### Finding the strain along [100] under uniaxial stress that gives LiLaPbP2 (Pmmm) a target mean nearest-neighbour distance

At which strain along [100] under uniaxial stress does the mean nearest-neighbour distance of LiLaPbP2 (Pmmm) reach 2.705 Å, within 0.001 Å? We answer this with PET-MAD-S 1.6 calculations in UPET. Only -0.75, 0, +0.75 and +1.5 % can be chosen as settings for a run.

The starting run at 0 % comes out at 2.708 Å.

The value so far is too high. Since stretching a crystal usually moves its atoms apart, the next run uses -0.75 %, which gives 2.705 Å.

That is close enough. The setting we were looking for is -0.75 %, with 2.705 Å, found in two runs.